### Matching a target elastic constant C11 within crystals that contain germanium

Which of these 15 crystals that contain germanium has an elastic constant C11 of 437 GPa, within 10 GPa? I answered this with PET-MAD-S 1.6+D3(BJ) calculations in UPET, one candidate after another.

Earlier calculations give the following mean nearest-neighbour distance for the candidates:

```
candidate       structure  mean nearest-neighbour distance (Å)
Si4GeC5             I-4m2                                1.892
Ru4Si3Ge               R3                                2.386
Ti2PdPtSiGe         P-4m2                                2.526
Ru4Ge3Sn               R3                                2.473
ZnGeBr6                R3                                2.515
Ru4Ge3Pb               R3                                2.480
GeSnSe3S             P3m1                                2.593
GeSnSe2S2            P3m1                                2.552
GeC           zinc blende                                1.972
ZnGeN2               R-3m                                2.069
CdGeAs2             I-42d                                2.485
TiSi4GeN8           F-43m                                1.875
GeSnSeS3             P3m1                                2.521
ZnGeS3                R3c                                2.326
Mg2Ge        antifluorite                                2.739
```

I rely on a trend seen in earlier results for crystals that contain germanium: those with a larger mean nearest-neighbour distance mostly have a lower elastic constant C11. The first run, on Ru4Ge3Sn, gives 257 GPa. Too low, so I move to a smaller mean nearest-neighbour distance and pick GeC (1.972 Å). The result is 322 GPa. The value falls short, so the next candidate is TiSi4GeN8, with the smaller mean nearest-neighbour distance of 1.875 Å. I get 433 GPa. I stopped here, since this crystal fits the target of 437 GPa.